Finding the number of layers that gives MoSe2 (P6_3/mmc) a target electron affinity

The question addressed here is what number of layers gives MoSe2 (P6_3/mmc) an electron affinity of 4.07 eV, to within 0.02 eV. Each step is a calculation with PBE, carried out in GPAW. Geometry relaxation was done separately with PBE+D3(BJ), and the resulting structures were used as they stood. The available settings are limited to 1, 2, 3 and 5 layers.

Starting at 2 layers, the value obtained is 3.97 eV. The result is under the target, but one run alone gives no direction. At 1 layer, the value is 3.75 eV. That moved away from the target. Going the other way, to 5 layers, yields 4.14 eV. The runs at 2 layers and 5 layers enclose the target, so the next setting is 3 layers, between them. The result is 4.07 eV. This is within the tolerance of the target, so the search ends here.